The task is to find the pressure at which the shortest interatomic distance of MgO (Pm-3n) reaches 1.977 Å, to within 0.001 Å. Calculations with PBEsol in the unnamed code are used to answer it. Only the settings -2, -1, 0, 0.3, 0.7, 1.5, 3 and 7.5 GPa are available for calculation.

Starting at 0.7 GPa, the value obtained is 1.972 Å.

Because pressure usually brings the atoms closer together, a value that is too low points towards 0.3 GPa. That setting is run next and yields 1.975 Å.

On a linear estimate the target lies at roughly 0.03 GPa, so the next run was at 0 GPa. It gives 1.977 Å.

This meets the target of 1.977 Å within tolerance. The search is complete after three runs.

The table below lists each run in turn, from first to last.

| pressure (GPa) | shortest distance (Å) |
|---|---|
| 0.7 | 1.972 |
| 0.3 | 1.975 |
| 0 | 1.977 |